Matching a wanted density among crystals with the zinc-blende structure

Here the aim is to find, among 11 crystals with the zinc-blende structure, one with a density of 8.96 g/cm³, within 0.30 g/cm³. The calculations use PBE in the unnamed code and cover one candidate at a time.

The table lists each candidate with its mean atomic mass, which is already known.

```
candidate  mean atomic mass (u)
ZnO                          41
HgSe                        140
HgO                         108
CaCo                         50
BeS                          21
WTe                         156
BaC                          75
HgS                         116
MgRe                        105
MnS                          43
NbTe                        110
```

For crystals with the zinc-blende structure, a higher mean atomic mass mostly goes with a higher density. The search uses this as a guide.

First, NbTe is calculated. The result is 5.67 g/cm³. This falls short of the target. The next crystal, WTe, has a higher mean atomic mass of 156 u. Its result is 9.01 g/cm³. This crystal is the one sought. The search took two runs.